At which pressure does the volume per atom of YNbO4 (Cmmm) reach 13.120 Å³, within 0.040 Å³? This is answered with LAK calculations in VASP 6.6.1. The available settings are 0, 3, 6 and 12 GPa. Runs at other values are not possible.

A first calculation at 12 GPa gives 12.757 Å³. Current value: too low. Because pressure lowers the volume per atom, the search moves toward 3 GPa. Result: 13.322 Å³. A linear estimate through the two latest runs points to about 6.2 GPa. Taking the nearest setting, 6 GPa, we obtain 13.119 Å³. The run at 6 GPa gives 13.119 Å³, close enough to 13.120 Å³. The search is finished after three runs.